For Ge (diamond), the aim was to find the thickness of a hydrogen-capped film with (111) faces at which the ionisation energy came to 4.359 eV, to within 0.010 eV. This was done by calculations with PBEsol, using GPAW 26.7.0. No settings other than 6.5, 9.8, 13.1 and 16.4 Å could be used for the runs.

A first run was made at 13.1 Å. It gave 4.397 eV.

The value was too high. Since one run alone did not indicate the direction, a second one followed at 16.4 Å, giving 4.353 eV. This result met the target of 4.359 eV within the tolerance, which ended the search after two runs.